The question here is which of 9 crystals that contain oxygen has a mean nearest-neighbour distance of 2.016 Å, within 0.010 Å. The mean nearest-neighbour distance is calculated for one candidate at a time with SevenNet-l3i5 in SevenNet.

For all candidates, the known mean atomic mass is given in the following table.

```
candidate     structure  mean atomic mass (u)
MnAlO3              P-1                 25.98
HfPbO3           I4/mcm                 86.74
ZnGeO2           Cmc2_1                 42.50
EuGaO3             C2/m                 53.94
ZnCuSn2O6            R3                 46.23
ScInO3             R-3c                 41.55
HfCdO3             C2/m                 67.78
MgSc2ZnAl2O8       Imm2                 25.83
Ba6GaBiO2        P4/mmm                113.47
```

Earlier results for crystals that contain oxygen show that those with a higher mean atomic mass mostly have a larger mean nearest-neighbour distance. This guides the choice among the candidates.

With HfPbO3 as the first candidate, the result is 2.209 Å. Next comes HfCdO3, chosen for its lower mean atomic mass of 67.78 u because the last result was too high, and it yields 2.078 Å. Linear estimation from the last two results gives a mean atomic mass of about 58.81 u. Of the remaining crystals, EuGaO3, at 53.94 u, lies nearest, and it yields 1.997 Å. Taken together, the three runs narrow the expected mean atomic mass of the wanted crystal to the range between 53.94 u and 67.78 u, with 2.016 Å as the aim. None of the candidates not yet tried lies in that range, so the search stops here. The closest value obtained was 1.997 Å, for EuGaO3.